**The uniaxial stress of Cs3AlF6 (Fm-3m) as a function of the strain along [110] under uniaxial stress**

For Cs3AlF6 (Fm-3m), the goal is a uniaxial stress of -0.112 GPa within 0.010 GPa, and PBEsol calculations in the unnamed code are used to find the strain along [110] under uniaxial stress that achieves it. Runs were possible at -1, -0.5, +0.5 and +1 % and at no other settings, which limits the question to these points.

The first run, at +1 %, gives 0.129 GPa. The value so far was too high. Because more stretching needs more tensile stress, the next run used +0.5 %, which gave 0.067 GPa. A linear estimate from the last two runs points to about -0.94 %, so we run at -1 %, the closest available setting, and obtain -0.135 GPa. With the target bracketed by the runs at -1 % and +0.5 %, the next calculation at -0.5 % gives -0.073 GPa. Although the results for the adjacent settings -1 % and -0.5 % enclose the target of -0.112 GPa, both lie outside the tolerance, so the search found no suitable setting. The closest is -1 %, with -0.135 GPa, and a straight-line estimate puts the crossing at about -0.81 %.